Our task is to find the strain along [0001] under uniaxial stress at which Sc2O3 (R-3c) has a uniaxial stress of 1.8 GPa, within 0.4 GPa. We shall do this by running PBEsol calculations in SIESTA. Only the following settings are available for the runs: -2, -1, +1 and +2 %.

A first run at +2 % returns 3.9 GPa.

So far the value is too high. Since more stretching needs more tensile stress, the next setting to try is +1 %, which gives 2.0 GPa. That is close enough to the target of 1.8 GPa, and we can stop.